### Among crystals that contain titanium: a crystal with a target formation energy

For 12 crystals that contain titanium, a formation energy of −1.683 eV/atom is sought, within 0.090 eV/atom. One candidate at a time is calculated, using PBEsol in VASP 6.6.1. The table below gives the known mean atomic mass of every candidate.

| candidate | mean atomic mass (u) |
|---|---|
| Hf2TiTaN4 (I-4m2) | 80.2 |
| TiAl3NiPt (Amm2) | 63.8 |
| TiW3 (P4/mmm) | 149.8 |
| TiSnO4 (P2_1/c) | 38.4 |
| TiMo3N4 (C2/m) | 49.0 |
| TiAl5 (C2/m) | 30.5 |
| HfTi2V2N5 (Immm) | 44.6 |
| Ca6Ti2ZnCoO12 (R32) | 29.7 |
| Ti4GaSn (P-3m1) | 63.3 |
| Ti2MoSi5Ge (Cm) | 45.0 |
| TiW (P3m1) | 115.9 |
| Zr2Ti3N5 (Immm) | 39.6 |

It has been found for crystals that contain titanium that, where the mean atomic mass is higher, the formation energy is mostly higher as well. This guides the search.

The first choice is Zr2Ti3N5, with a result of −1.905 eV/atom. This is too low. So a crystal with a higher mean atomic mass is taken next: TiMo3N4, with 49.0 u. It gives −0.941 eV/atom. A linear estimate points to a mean atomic mass of about 41.8 u. Among the remaining crystals, HfTi2V2N5 is closest (44.6 u). For it, −1.621 eV/atom is found. The crystal sought has therefore been found.